## Which of the crystals that contain zinc has the wanted band gap

The question was which of these 8 crystals that contain zinc has a band gap of 0.93 eV, give or take 0.02 eV. I ran the candidates one by one with optB88-vdW in CP2K. I didn't relax the structures with the method used here. They had been relaxed with r2SCAN beforehand. Each candidate's mean atomic mass was already available:

| candidate | mean atomic mass (u) |
|---|---|
| Zn2Cd3Se2S3 (Cm) | 72.21 |
| Zn3CdTe3Se (R3m) | 96.29 |
| Zn3CdTe2Se2 (Cmm2) | 90.21 |
| Mg2ZnO3 (P3m1) | 27.00 |
| MgZn4Hg3S8 (R3m) | 71.50 |
| CdZnS2 (P3m1) | 60.48 |
| Mg3ZnSe4 (Cmmm) | 56.77 |
| MgZn2O3 (P3m1) | 33.84 |

I chose by mean atomic mass. In earlier results for crystals that contain zinc, crystals with a higher mean atomic mass mostly have a smaller band gap.

The first run was for CdZnS2. It gave a band gap of 1.21 eV. Too high. Next was Zn2Cd3Se2S3, with a higher mean atomic mass of 72.21 u. The result was 0.94 eV. That matches 0.93 eV within the tolerance. This is the one. It took two runs.